## Searching films with (11-20) faces that contain phosphorus for a wanted ionisation energy

The question here is which of 11 films with (11-20) faces that contain phosphorus reaches an ionisation energy of 4.5 eV, give or take 0.1 eV. We calculated the ionisation energy one candidate at a time, using r2SCAN in VASP.

Earlier calculations give us the mean nearest-neighbour distance of each candidate, listed in the following table.

\begin{tabular}{lrrr}
\hline
candidate & crystal structure & film & mean nearest-neighbour distance (Å) \\
\hline
In3AsP2(11-20) & P3m1 & 6.3 Å & 2.551 \\
Al3GaInP5(11-20) & R3m & 7.8 Å & 2.348 \\
In3AsPN(11-20) & P3m1 & 4.0 Å & 2.303 \\
AlGaAsP(11-20) & P3m1 & 9.8 Å & 2.368 \\
Mg2PCl(11-20) & P-6m2 & 11.2 Å & 2.535 \\
KZnP(11-20) & P6\_3/mmc & 6.1 Å & 2.556 \\
Ba2TlPCl2(11-20) & P-6m2 & 6.6 Å & 2.992 \\
Al4SbAsP2(11-20) & R3m & 4.1 Å & 2.345 \\
Al3In2P5(11-20) & R3m & 6.0 Å & 2.390 \\
Al2SbP(11-20) & R3m & 8.3 Å & 2.419 \\
CaCd2P2(11-20) & P-3m1 & 8.6 Å & 2.659 \\
\hline
\end{tabular}

Among films with (11-20) faces that contain phosphorus, earlier results show that a lower ionisation energy is mostly found where the mean nearest-neighbour distance is larger. This guided our choice.

For Al3In2P5(11-20), our first candidate, we get an ionisation energy of 5.7 eV. This is higher than we want, so we went to CaCd2P2(11-20), whose mean nearest-neighbour distance of 2.659 Å is larger. We get 4.5 eV. Since this is within the tolerance of the target, we can stop here.